**Finding a target band gap among crystals of three elements**

Among 12 crystals of three elements, we look for one with a band gap of 1.42 eV, within 0.10 eV. We calculate candidates one by one with HSE06@PBE in GPAW. The structures come from an earlier relaxation with r2SCAN+D3(BJ). For each candidate, the table gives the known mean atomic mass.

```json
[
  {"candidate": "AsPTe3 (C2/m)", "mean atomic mass (u)": 97.74},
  {"candidate": "NbS2Cl2 (C2/m)", "mean atomic mass (u)": 45.59},
  {"candidate": "In2SbI (P6_3mc)", "mean atomic mass (u)": 119.58},
  {"candidate": "Pt2SnS6 (P-31m)", "mean atomic mass (u)": 77.91},
  {"candidate": "HfSn4Se10 (P-3m1)", "mean atomic mass (u)": 96.20},
  {"candidate": "MgAu2F12 (P-4m2)", "mean atomic mass (u)": 43.08},
  {"candidate": "MgGeO3 (Pnma)", "mean atomic mass (u)": 28.99},
  {"candidate": "GaInTe2 (P3m1)", "mean atomic mass (u)": 109.94},
  {"candidate": "Sb2TeS2 (I4_1md)", "mean atomic mass (u)": 87.05},
  {"candidate": "Sb4Te3Se3 (Cm)", "mean atomic mass (u)": 110.68},
  {"candidate": "AlBAs2 (Pmm2)", "mean atomic mass (u)": 46.91},
  {"candidate": "W2SeS3 (Pmn2_1)", "mean atomic mass (u)": 90.47}
]
```

Among crystals of three elements, a higher mean atomic mass mostly goes with a smaller band gap, according to earlier results. This guides our next pick.

We begin the search with Pt2SnS6 and obtain 1.92 eV. We need a lower value, so we choose W2SeS3, with a higher mean atomic mass of 90.47 u. Its result is 1.43 eV. That value matches the target, 1.42 eV, and the search ends after two runs.